Goal: a lattice parameter b of 5.314 Å for MgSn5O6 (Cm), within 0.007 Å, by choice of pressure. The runs are done with r2SCAN+D3(BJ) in VASP. The choice of settings is limited to 0, 3, 6 and 9 GPa.

Starting at 0 GPa gives 5.372 Å.

So far the result is too high. We know that pressure usually shortens the lattice parameters. This points to 6 GPa as the next setting, which gives 5.274 Å.

A straight line through the last two points hits the target at about 3.6 GPa. At 3 GPa, the closest available, we obtain 5.317 Å.

This meets the target of 5.314 Å within the tolerance, and the search stops.